A series of r2SCAN calculations with the unnamed code was used to identify the biaxial strain in the (010) plane at which the density of states near the Fermi level of Ni3Mo (Pmmn) comes to 0.747 states/eV per atom, within 0.010 states/eV per atom. Calculations are available only at the following settings: -2.4, -1.2, 0, +1.2 and +2.4 %.

The search started at −1.2 % with a result of 0.813 states/eV per atom. As the result lies above the target and a single run does not indicate which way to proceed, we tried +1.2 %, which gives 0.703 states/eV per atom. From a linear estimate based on the last two runs, the target should be reached near +0.2 %. The run at 0 %, the nearest available setting, gives 0.747 states/eV per atom. With the target of 0.747 states/eV per atom reproduced within the tolerance, the search is complete.

The table below summarizes all runs described above, in chronological order.

```
strain (%)  DOS within 0.2 eV of the Fermi level (states/eV per atom)
−1.2                                                            0.813
1.2                                                             0.703
0                                                               0.747
```